For KCl (CsCl type), we want the thickness of a film with (110) faces at which its band gap equals 5.475 eV within 0.006 eV. Runs with HSE06@PBE in GPAW settle this. The crystal structures had been relaxed with PBE before these calculations. Only the settings 8.1, 10.8, 13.6 and 16.3 Å were available for the calculations.

We start at 10.8 Å, which gives 5.450 eV. The result falls short of the target, and one run gives no direction, so the next run is at 8.1 Å. It gives 5.373 eV. The step went in the wrong direction. We turn around and run at 13.6 Å, which gives 5.472 eV. Since the result now agrees with the target within the tolerance, no further runs are needed.